Finding the biaxial strain in the (110) plane that gives SrRu2PbO6 (I-42m) a target density

At what biaxial strain in the (110) plane does the density of SrRu2PbO6 (I-42m) come to 8.171 g/cm³, within 0.009 g/cm³? To find out, we ran PBEsol calculations in Quantum ESPRESSO 7.5 at several settings. Runs are only possible at the following settings: -1, -0.5, 0, +0.5 and +1 %.

Starting from 0 %, the result is 8.213 g/cm³.

Our current value is too high. Physics points the way here: stretching a crystal usually lowers its density. Following that, we moved to +0.5 % and obtained 8.166 g/cm³. This lies within the tolerance of the target, so the search ends here, after two runs.